Which of 11 crystals of space group Pm has a formation energy of −2.60 eV/atom, within 0.10 eV/atom? We calculate the formation energy one candidate at a time with PBE in SIESTA.

Earlier calculations give the volume per atom of each candidate:

\begin{tabular}{lr}
\hline
candidate & volume per atom (Å³) \\
\hline
Ti4AlSiC2 & 13.521 \\
Ga3In3SbAs5 & 28.240 \\
LaYH2O4 & 12.442 \\
TaNbSb2O10 & 14.550 \\
TaW4Mo3 & 16.561 \\
Pd2Ru2Si3Ge & 14.700 \\
Sr2SeSO6 & 15.433 \\
Pd4Si3Ge & 15.607 \\
Ti5Ni2PdSi8 & 14.316 \\
HfTi2Pb3O9 & 13.645 \\
Mg5Zn5Ag2 & 18.190 \\
\hline
\end{tabular}

Earlier results for crystals of space group Pm show that those with a larger volume per atom mostly have a higher formation energy. This guides the choice of candidates.

1. Starting with TaNbSb2O10, we obtain −1.89 eV/atom.
2. Since the value is above the target, we turn to LaYH2O4, with a smaller volume per atom of 12.442 Å³. It returns −2.65 eV/atom.

This is within the tolerance, so this crystal is the one sought.